## Setting the mean nearest-neighbour distance of Si2GeC (Cm): a search over pressure

At which pressure does the mean nearest-neighbour distance of Si2GeC (Cm) reach 2.02 Å, within 0.01 Å? This is answered with PBEsol calculations in GPAW. The available settings are limited to 0, 4, 8 and 16 GPa.

Run 1 at 16 GPa yields 1.97 Å. The result so far is too low, and pressure usually brings the atoms closer together. This points to 8 GPa, which gives 2.00 Å. By a linear estimate the target lies at about 2.7 GPa. The next run is at the nearest available setting, 4 GPa: 2.02 Å. This meets the target of 2.02 Å within tolerance, so no further runs are needed.